# Looking for the right band gap among crystals of space group P3m1

The search is for one of 10 crystals of space group P3m1 with a band gap of 1.12 eV, give or take 0.08 eV. Each candidate is calculated in turn with PBEsol0 in the unnamed plane-wave code. For the geometry, an earlier relaxation with PBEsol was used. The table below gives the mean atomic mass, which is known for all candidates:

| candidate | mean atomic mass (u) |
|---|---|
| Cd2HgSe2S | 102.6 |
| Cd4Hg2Se5S | 106.5 |
| Al2AsP | 40.0 |
| Ti2SiPbO8 | 38.3 |
| Ga2AsP | 61.3 |
| Zn2SeS | 60.4 |
| Sc3Ga2InN6 | 39.4 |
| GaInN2 | 53.1 |
| Sc3GaIn2N6 | 43.2 |
| Pb2SeS | 131.4 |

Past results for crystals of space group P3m1 point the way, since a higher mean atomic mass in these crystals has mostly come with a smaller band gap.

The search begins with Al2AsP, giving 2.58 eV.

That is too high, so the next pick has a higher mean atomic mass: Cd2HgSe2S, at 102.6 u. It gives 1.17 eV.

This is the crystal we were looking for.